Among 9 crystals of two elements, one is sought whose maximum atomic spin moment equals 2.1 μB to within 0.1 μB. Candidates are calculated in turn with r2SCAN, using VASP 6.6.1. All structures used here were first relaxed with PBEsol. Earlier calculations provide the density of states near the Fermi level for every candidate. These values are given in the following table.

| candidate | DOS within 0.2 eV of the Fermi level (states/eV per atom) |
|---|---|
| CoCu (NiAs type) | 0.53 |
| FeNi3 (Cu3Au type) | 0.59 |
| Ni3Cu4 (I4/mmm) | 0.74 |
| CoAg2 (fluorite) | 0.31 |
| CoIr3 (Pmmm) | 0.91 |
| TiCo (CsCl type) | 0.61 |
| ZrCu (CsCl type) | 1.36 |
| MnN (rock salt) | 0.46 |
| CoAg3 (Pmmm) | 0.49 |

Among crystals of two elements, a higher density of states near the Fermi level has generally gone together with a smaller maximum atomic spin moment in earlier results, and the search makes use of this.

CoIr3 is calculated first and gives 1.8 μB. As the result falls short of the target, the next candidate should have a lower density of states near the Fermi level. Ni3Cu4, with 0.74 states/eV per atom, gives 0.6 μB. This runs counter to the guiding tendency: Ni3Cu4 is further from the target than before. The density of states near the Fermi level accounts for the result only in part, and the search continues. Being too low, this result points to a crystal with a lower density of states near the Fermi level. The choice falls on CoAg2 (0.31 states/eV per atom), which yields 2.0 μB. The search thus ends with this crystal, whose value matches the target of 2.1 μB within the tolerance.